I wanted to know at which biaxial strain in the (111) plane the density of Ge (diamond) would come to 5.239 g/cm³, within 0.010 g/cm³. This was worked out with PET-MAD-S 1.6 calculations in UPET. Because runs were possible at 0, +1, +2 and +3 % only, the search was restricted to this set of settings.

The first setting tried was +3 %, and the result was 5.012 g/cm³.

At this point the value was too low. From physics, stretching a crystal usually lowers its density. Following this, +2 % was run next and gave 5.088 g/cm³.

A linear estimate based on the last two runs gave about 0.0 %. The run at the nearest available setting, 0 %, gave 5.244 g/cm³.

Since this lay within the tolerance, no further runs were needed, and three runs had been made in total.